At which share of Si replaced by C does the Young's modulus of Si (diamond) reach 742.77 GPa, within 50.00 GPa? This is answered with PBE calculations in VASP 6.6.1. The accessible settings are limited to 0, 12.5, 62.5, 87.5 and 100 %, and no intermediate values can be run.

At 12.5 %, the first run gives 178.74 GPa.

To find the direction, a second run is made at 87.5 %, because the first value is too low. The result is 752.89 GPa. This meets the target of 742.77 GPa within the tolerance, and no further runs are needed after two runs.